The question here is which pressure gives Co4Si3Ge (P2_1) a lattice parameter a of 6.34 Å, within 0.01 Å. It is answered by a series of GFN1-xTB calculations in tblite. Calculations are available only at the settings 0, 2.5, 5, 7.5 and 10 GPa.

The first run, at 0 GPa, gives 6.39 Å.

At this stage the value was too high. It is known that pressure usually shortens the lattice parameters. The search therefore turned to 5 GPa, and the result was 6.34 Å. The result falls within the tolerance, which ends the search after two runs.